Calculations with PBE in the unnamed plane-wave code are used to determine the biaxial strain in the (001) plane at which Ta7NbC8 (C2/m) reaches a mean nearest-neighbour distance of 2.222 Å, allowing a deviation of 0.001 Å. Calculations are available only at -1, 0, +1 and +2 %, so the answer can be given only in terms of these settings.

A first calculation at +2 % gives a value of 2.243 Å.

The value obtained so far is too high, and since stretching a crystal usually moves its atoms apart, the next run was placed at 0 %, which gave 2.233 Å.

Since the step moved towards the target but did not reach it, the next run goes further in the same direction, to -1 %, and returns 2.222 Å.

This falls within the tolerance around the target of 2.222 Å, so the search closes after three runs.